We are looking for a crystal among 12 crystals of three elements whose longitudinal speed of sound is 2.47 km/s, give or take 0.20 km/s. Each candidate is calculated separately with PBEsol in VASP 6.6.1. Each candidate comes with a known mean atomic mass, listed below.

| candidate | structure | mean atomic mass (u) |
|---|---|---|
| In2Cu2Au | P3m1 | 110.74 |
| CuInS2 | P3m1 | 60.62 |
| Al2InN3 | Immm | 35.13 |
| MgHg3Te4 | P-43m | 142.06 |
| InTlTe2 | I4/mcm | 143.60 |
| TiGa3N4 | Pm-3m | 39.13 |
| Sc2NiPd | Heusler | 63.76 |
| HfGeO4 | I4_1/amd | 52.52 |
| LiCdN | half-Heusler | 44.45 |
| LuYO3 | C2/m | 62.37 |
| Al3As2P | P3m1 | 43.63 |
| Cs3As2Cl9 | P-3m1 | 61.97 |

Within crystals of three elements, earlier results link the two properties. Crystals with a higher mean atomic mass mostly have a lower longitudinal speed of sound, and we pick the next candidate with this in mind.

1. First we calculate LuYO3 and get 5.27 km/s.
2. The value is above the target, so we go to a higher mean atomic mass. In2Cu2Au, with 110.74 u, gives 3.84 km/s.
3. Too high. We pick MgHg3Te4, whose mean atomic mass is higher at 142.06 u, and obtain 2.88 km/s.
4. We are above the target. The next crystal, InTlTe2, has a higher mean atomic mass (143.60 u) and gives 2.51 km/s.

Its value is close enough to 2.47 km/s, which makes it the crystal we wanted. The search took four runs.